For TaNbSb2 (Imm2), the thickness of a film with (010) faces giving a surface energy of 1.94 J/m² within 0.02 J/m² is searched for, using PBEsol as implemented in GPAW. The settings considered here are restricted to 3.7, 5.6, 7.4 and 9.3 Å.

Starting at 5.6 Å, the calculation gives 1.82 J/m². Since the value is too low and the direction of change is not yet known, a second calculation is carried out at 3.7 Å, yielding 1.52 J/m². The change moved the value away from the target. A run on the opposite side, at 9.3 Å, yields 1.99 J/m². Since the target is bracketed by the runs at 5.6 Å and 9.3 Å, an intermediate setting, 7.4 Å, is chosen. It yields 1.93 J/m². The result is therefore sufficiently close to the target of 1.94 J/m², and no further runs were needed.